The aim is to set the pressure so that Au2Bi (P6_3/mmc) reaches a lattice parameter a of 5.0491 Å, to within 0.0010 Å. Calculations with PBEsol in VASP are used for this. We can only run the calculations at 0, 0.5, 1 and 1.5 GPa.

At 0 GPa, the starting point, the value is 5.0584 Å. So far the value is too high. Since pressure usually shortens the lattice parameters, the search moves to 0.5 GPa. The result is 5.0495 Å. The target is met, so the search finishes.